**Searching among crystals of two elements for a particular volume per atom**

Which of 15 crystals of two elements has a volume per atom of 9.1 Å³, within 0.7 Å³? I calculated the volume per atom with PBEsol in ABINIT, one candidate at a time. For every candidate, the mean atomic mass is already known:

| candidate | structure | mean atomic mass (u) |
|---|---|---|
| Mg3Sb2 | P-3m1 | 63.29 |
| Ni3Si | Cu3Au type | 51.04 |
| In2Au | antifluorite | 142.20 |
| TiAs | zinc blende | 61.39 |
| NbRu3 | P-6m2 | 99.03 |
| ZrH2 | fluorite | 31.08 |
| Fe2Ge | P6/mmm | 61.44 |
| CdSe | zinc blende | 95.69 |
| MgB2 | P6/mmm | 15.31 |
| Ti2C | R-3m | 35.91 |
| HfTe2 | CdI2 type | 144.56 |
| PtSe2 | CdI2 type | 117.67 |
| PdGe | CsCl type | 89.53 |
| SnSe2 | CdI2 type | 92.22 |
| GaSe | P6_3/mmc | 74.35 |

To pick the next candidate, I leaned on a pattern seen in earlier results for crystals of two elements: where the mean atomic mass is higher, the volume per atom is mostly larger as well.

The first candidate is HfTe2, and its volume per atom comes out as 29.0 Å³. Since the value is too high, I chose Ti2C, with a mean atomic mass of 35.91 u, which is lower. The result is 12.8 Å³. The result is above the target, so I picked MgB2, whose mean atomic mass is lower at 15.31 u. It gives 9.5 Å³. That meets the target of 9.1 Å³, so this crystal is the one.